The aim was to find the strain along [001] under uniaxial stress that brings the band gap of BaLiF3 (cubic perovskite) to 6.330 eV, within 0.010 eV. I calculated it with WC in GPAW. The answer has to come from runs at 0, +1, +2 and +3 %, as I cannot run at any other setting.

At 0 %, the first run gives 6.558 eV. My first run used a setting at one end of the range, and its value came out too high. That leaves only the settings on one side, so I ran +2 % next. It gives 6.413 eV. A straight line through the last two runs reaches the target at about +3.1 %. The nearest setting available is +3 %, which gives 6.332 eV. The result meets the target of 6.330 eV within the tolerance, so the search ends after three runs.